For Ba2NbFeO6 (P4/mmm), the biaxial strain in the (110) plane is sought at which a maximum atomic spin moment of 3.07 μB is obtained, with a tolerance of 0.01 μB. All runs were carried out with AM05 in SIESTA. Runs can be carried out at -3, -2, -1 and 0 % and at no other settings.

A first run at 0 % gives 3.33 μB.
A value that was too high was obtained at the extreme setting used first, so that only one side of the range was left to be searched. The calculation with -1 % gave 3.26 μB.
The last two runs define a straight line that meets the target near -3.7 %. The closest setting that can be used is -3 %, which gives 3.07 μB.
Since the deviation from 3.07 μB is within the tolerance, this setting was accepted and the search was terminated after three runs.